Find the share of Se replaced by S for which the lattice parameter a of GeSe (single layer) is 3.8934 Å, to within 0.0100 Å. The lattice parameter a comes from PBE calculations in GPAW 26.7.0. The available settings are 0, 25, 50, 75 and 100 %. There are no runs at any other setting.

We start at 25 %. That gives 3.9245 Å. 50 % next, since the result is too high and a single run shows no direction. It gives 3.8583 Å. So the target of 3.8934 Å is bracketed by the neighbours 25 % and 50 %, yet both fall outside the tolerance. That ends the search with no setting found. 25 % is closest, giving 3.9245 Å. On a straight line between the two, the target would sit at about 37 %.